Selecting from crystals that contain scandium a crystal with a chosen band gap

Among 9 crystals that contain scandium, we look for one whose band gap is 3.805 eV, to within 0.200 eV. Each candidate is calculated in turn with revPBE, using GPAW 26.7.0. The crystal structures had been relaxed beforehand with another method, PBE. The mean atomic mass is already known for all candidates. It is listed in the following table.

```json
[
  {"candidate": "Sc2Se2S", "structure": "P-6m2", "mean atomic mass (u)": 56.0},
  {"candidate": "LaY2ScO6", "structure": "P3m1", "mean atomic mass (u)": 45.8},
  {"candidate": "Sc3AlO6", "structure": "Cm", "mean atomic mass (u)": 25.8},
  {"candidate": "Sc4Al3N7", "structure": "C2/m", "mean atomic mass (u)": 25.6},
  {"candidate": "ScAlN2O8", "structure": "C2", "mean atomic mass (u)": 19.0},
  {"candidate": "ScGaIn2O6", "structure": "R3", "mean atomic mass (u)": 44.0},
  {"candidate": "ScGeSbTe2Se2", "structure": "I-4m2", "mean atomic mass (u)": 93.2},
  {"candidate": "Sc2BiN3", "structure": "Immm", "mean atomic mass (u)": 56.8},
  {"candidate": "ScCo3B2", "structure": "P6/mmm", "mean atomic mass (u)": 40.6}
]
```

For crystals that contain scandium, previous results indicate that the mean atomic mass and the band gap tend to move in opposite directions, those with a higher mean atomic mass mostly having a smaller band gap. We use this to pick candidates. For Sc4Al3N7, the first candidate, the calculation gives a band gap of 0.697 eV. Too low. Following the rule of thumb, we choose ScAlN2O8, whose mean atomic mass of 19.0 u is lower, and find 3.841 eV. This crystal is therefore the one we were looking for.